Calculations with r2SCAN, performed in VASP 6.6.1, are used to find the share of Ti replaced by Hf that brings the band gap of La2Ti2O7 (Fd-3m) to 3.53 eV within 0.05 eV. Runs can be carried out at 0, 25, 50, 75 and 100 % and at no other settings.

A first run at 75 % gives 3.76 eV.

The result exceeds the target. The direction of change cannot be inferred from one run alone, so a second run is made at 25 %. It gives 3.42 eV.

Assuming a linear dependence between the last two points, the target would be reached at about 41 %. At 50 %, the nearest setting available, 3.55 eV is obtained.

This result meets the target within the tolerance. The search was accordingly concluded, three runs having been made in all.